At what thickness of a film with (110) faces does the band gap of KCl (rock salt) reach 4.288 eV, within 0.020 eV? Calculations with PBE in GPAW are used to answer this. The available runs are limited to the settings 6.8, 11.3, 15.8 and 20.3 Å.

Starting at 15.8 Å, one obtains 4.350 eV.

Since the result is too high and its trend with the setting is not yet known, a further run follows at 11.3 Å, with 4.299 eV. This falls within the tolerance of the target, so the search ends.